### Selecting by band gap among sheets that contain bismuth

In this section I look among 10 sheets that contain bismuth for one whose band gap is 0.45 eV, to within 0.02 eV. Each candidate was calculated in turn with LDA, using VASP 6.6.1.

The table below gives the mean nearest-neighbour distance for each candidate, as obtained in earlier calculations.

| candidate | form | mean nearest-neighbour distance (Å) |
|---|---|---|
| GeBi2Se4 | single layer | 2.792 |
| Bi3Se4 | single layer | 2.874 |
| Bi2Te2Se | parallel, Te over Se | 2.993 |
| Bi3N4 | single layer | 2.292 |
| InGeBiSe4 | single layer | 2.718 |
| BiSb3Te6 | single layer | 2.995 |
| InBiTe3 | single layer | 2.947 |
| Bi2Te2S | 2 layers | 2.983 |
| BiSb3Se6 | single layer | 2.793 |
| GeBiSbSe4 | single layer | 2.764 |

For sheets that contain bismuth, previous results indicate that the band gap is mostly larger when the mean nearest-neighbour distance is larger. This tells me which candidate to take next. A first calculation, for InGeBiSe4, gives 0.24 eV. This is too low, so I turned to a crystal with a larger mean nearest-neighbour distance: Bi3Se4, whose mean nearest-neighbour distance is 2.874 Å. It gives 0.00 eV. Contrary to expectation, Bi3Se4 moves the result away from the target. The mean nearest-neighbour distance is thus only a partial guide, but I keep to the search. As the value is too low, I went on to BiSb3Te6, whose mean nearest-neighbour distance of 2.995 Å is larger. The calculation gives 0.71 eV. From the last two results, a linear estimate gives a mean nearest-neighbour distance of about 2.951 Å for the target. The candidate left with the closest mean nearest-neighbour distance is InBiTe3 (2.947 Å), and it gives 0.00 eV. On a linear estimate, the target corresponds to a mean nearest-neighbour distance of about 2.977 Å. Among the candidates not yet tried, Bi2Te2S is closest with 2.983 Å. Its result is 0.46 eV. With this, I have found the crystal sought. The search took five runs.